Which of 10 crystals of space group R3m has a maximum zone-centre phonon frequency without LO shift of 325 cm⁻¹, within 5 cm⁻¹? The maximum zone-centre phonon frequency without LO shift is calculated with LDA in CP2K, one candidate at a time.

Earlier calculations provide the bulk modulus of every candidate, listed below.

\begin{tabular}{lr}
\hline
candidate & bulk modulus (GPa) \\
\hline
Al2Ga2Sb3As & 59.8 \\
AlSbTe2Se & 38.7 \\
AlGa2InSb4 & 51.5 \\
SiGe9 & 75.7 \\
LaYGeI2 & 27.5 \\
BiPTe2S & 42.1 \\
GaAlSb2 & 56.3 \\
Zn2TeSe & 61.7 \\
Bi3SbS6 & 47.8 \\
ScBiTe2S & 48.8 \\
\hline
\end{tabular}

Among crystals of space group R3m, those with a higher bulk modulus have mostly had a higher maximum zone-centre phonon frequency without LO shift in earlier results, and the choice of candidates follows this.

The search starts with Al2Ga2Sb3As, whose maximum zone-centre phonon frequency without LO shift comes out as 339 cm⁻¹. Too high. Next is GaAlSb2, whose bulk modulus is lower at 56.3 GPa, giving 325 cm⁻¹. The result is within the tolerance, and this crystal is the one sought.